At which share of Sb replaced by As does the Debye temperature of NbFeSb (half-Heusler) come to 422.0 K, within 3.0 K? Calculations with PBEsol, run in VASP 6.6.1, are used to answer this. Runs are restricted to the settings 0, 25, 50, 75 and 100 %.

The first run is made at 75 %. Result: 454.9 K. The result exceeds the target. To learn the direction, a second run is made at 25 %. It gives 421.0 K.

The target is reached within the tolerance, and the search is stopped. Interpolation between runs puts exactly 422.0 K at about 26.5 %.